### Search over pressure for the target minimum direct gap of SnS2 (CdI2 type)

We looked for the pressure at which the minimum direct gap of SnS2 (CdI2 type) comes to 1.358 eV, allowing a tolerance of 0.008 eV. Each run used LDA in ABINIT. The geometries used here come from an earlier relaxation with PBE+D3(BJ), not with the method that produced the tabulated values. Calculations are available only at the following settings: 0, 0.5, 1 and 1.5 GPa.

A first calculation at 1 GPa yields 1.340 eV. Too low so far, and one point is not enough to choose a direction. The second run, at 0.5 GPa, gives 1.378 eV. No setting reaches the target within the tolerance. The target of 1.358 eV lies between the results for 0.5 GPa and 1 GPa, which are neighbours, but neither is close enough. The nearer one is 1 GPa, with 1.340 eV. A straight line between the two results would hit the target at about 0.76 GPa.